## Target minimum direct gap in crystals of three elements

The target is a minimum direct gap of 2.27 eV, within 0.10 eV. The candidates are 12 crystals of three elements. They are calculated one after the other with HSE06 in the unnamed plane-wave code. Before these calculations, the structures had been relaxed with r2SCAN+rVV10. For guidance, here is the known mean atomic mass of each candidate:

| candidate | mean atomic mass (u) |
|---|---|
| As2Te2Se (R-3m) | 96.8 |
| Sc2GeS4 (R3m) | 41.5 |
| ZnPbO2 (P4mm) | 76.1 |
| PdN2O6 (P2_1/c) | 25.6 |
| GeSb2Te4 (R3m) | 118.1 |
| ZrPtS4 (C2/m) | 69.1 |
| TiPtS4 (C2/m) | 61.9 |
| HfSnS4 (P2/m) | 70.9 |
| Sc2Te2Se (R-3m) | 84.8 |
| GeBi2Se4 (R3m) | 115.2 |
| PbHCl2 (P2_1/c) | 69.8 |
| Bi2Te2Se (R-3m) | 150.4 |

We rely on a trend seen in crystals of three elements. There, the minimum direct gap is mostly smaller when the mean atomic mass is higher. The trend applies only to crystals of three elements.

For the first candidate, GeSb2Te4, the minimum direct gap is 0.45 eV. The value falls short. A lower mean atomic mass should help, so TiPtS4 (61.9 u) is next. It gives 1.27 eV. This is too low. The next candidate should have a lower mean atomic mass. PdN2O6, at 25.6 u, gives 3.55 eV. By a linear estimate, the target corresponds to a mean atomic mass of about 46.0 u. Among those left, Sc2GeS4 (41.5 u) is closest. The calculation gives 1.61 eV. The range from 25.6 u to 41.5 u is where the wanted mean atomic mass should lie. That range follows from the results so far and the rule that guided the search. It contains no untried candidate. The closest result was 1.61 eV, for Sc2GeS4. The search ends here without a match.